## Screening crystals that contain gold by elastic constant C12

Which of 12 crystals that contain gold has an elastic constant C12 of 71.28 GPa, within 5.00 GPa? The elastic constant C12 is calculated for one candidate at a time with PBE in Quantum ESPRESSO 7.5. Earlier calculations give the formation energy of each candidate:

```
candidate     structure  formation energy (eV/atom)
AuPt               R-3m                      0.0304
AuPdSn           I4/mmm                     −0.3030
CdAu          CsCl type                     −0.1705
MgAu          CsCl type                     −0.6063
ScAuGe     half-Heusler                     −0.7132
In2Au      antifluorite                     −0.2396
AuPt             P4/mmm                      0.0794
ZnAu3        Cu3Au type                     −0.1260
Au2Pb       cubic Laves                     −0.0792
Li7Au2N3           R-3m                     −0.3254
AuPd3        Cu3Au type                     −0.0525
NaAu3Se2          P-3m1                     −0.2974
```

Earlier results for crystals that contain gold show that those with a higher formation energy mostly have a higher elastic constant C12. This guides the choice.

The search starts with AuPd3, which yields 148.98 GPa. Since the value exceeds the target, we pick Li7Au2N3, with a lower formation energy of −0.3254 eV/atom. Its result is 28.95 GPa. A linear estimate from the last two results places the target near a formation energy of −0.2292 eV/atom. The closest candidate left is In2Au, at −0.2396 eV/atom, which yields 42.58 GPa. A straight line through the last two results puts the target at a formation energy of about −0.0589 eV/atom. Of the remaining candidates, Au2Pb comes nearest (−0.0792 eV/atom) and gives 73.64 GPa. This crystal is the one that was looked for, so the search ends after four runs.